**Determination of the strain along [111] under uniaxial stress that yields a target volume per atom in KNbO3 (cubic perovskite)**

For KNbO3 (cubic perovskite), the strain along [111] under uniaxial stress is sought that yields a volume per atom of 13.31 Å³, with a tolerance of 0.01 Å³. Answers are obtained from MACE-MPA-0 calculations carried out with MACE. The set of settings at which runs were possible comprises -2.4, -1.6, -0.8 and 0 % and no others.

An initial calculation at 0 % yields 13.35 Å³.

The current value is too high. As stretching a crystal usually gives it more volume, the appropriate next setting is -0.8 %, for which the calculation returned 13.31 Å³.

With this result inside the tolerance, the search is complete after two runs in total.